Calculations with PET-MAD-S 1.6+D3(BJ) in UPET were used to determine the share of As replaced by Sb at which AlBAsN (P-6m2) attains a volume per atom of 17.07 Å³, within 0.10 Å³. Within this study, runs can be made at 0, 25, 50, 75 and 100 % and at no other setting.

Our initial setting of 0 % gives 15.89 Å³. 25 % was tried next, because the first run, made at the end of the range of settings, gave a value that was too low and left candidates on one side only. It gave 16.43 Å³. The linear estimate from the last two runs is about 55 %. Choosing the nearest setting, 50 %, gives 17.06 Å³. The result agrees with the target of 17.07 Å³ within the tolerance, so the search stopped here.